Which of 11 films that contain cadmium reaches a surface energy of 0.382 J/m², within 0.040 J/m², is settled by calculation. With MACE-MPA-0 in MACE 0.3.16, the candidates are treated one at a time. For each candidate, the mean nearest-neighbour distance is already known from previous calculations, and the table below gathers them.

\begin{tabular}{lrrr}
\hline
candidate & crystal structure & film & mean nearest-neighbour distance (Å) \\
\hline
MgZnCdO3(11-20) & P3m1 & 9.3 Å & 2.0697 \\
MgZnCd2Te4(010) & Cm & 9.2 Å & 2.7338 \\
ZnCd2SeS2(100) & Imm2 & 6.1 Å & 2.4231 \\
ZnCd4Te5(100) & Imm2 & 4.6 Å & 2.7252 \\
BaCdPF(100) & P4/nmm & 10.9 Å & 2.6184 \\
MgCdO2(10-10) & R-3m & 5.4 Å & 2.0156 \\
Cd3Te2Se(11-20) & P3m1 & 9.2 Å & 2.7351 \\
Mg3Cd(111) & Cu3Au type & 7.6 Å & 3.1410 \\
Li2CdSiO4(100) & C2/m & 9.6 Å & 1.9089 \\
ZnCdO2(110) & P4/mmm & 4.6 Å & 2.1788 \\
CdPbTe2(10-10) & R-3m & 7.8 Å & 2.9290 \\
\hline
\end{tabular}

For films that contain cadmium, previous results indicate that the mean nearest-neighbour distance and the surface energy tend to move in opposite directions, those with a larger mean nearest-neighbour distance mostly having a lower surface energy. We use this to pick candidates. For ZnCd4Te5(100), the first candidate, the calculation gives a surface energy of 0.144 J/m². Too low. Following the rule of thumb, we choose ZnCd2SeS2(100), whose mean nearest-neighbour distance of 2.4231 Å is smaller, and find 0.359 J/m². The result meets the target of 0.382 J/m² within the tolerance, and this crystal is the one sought.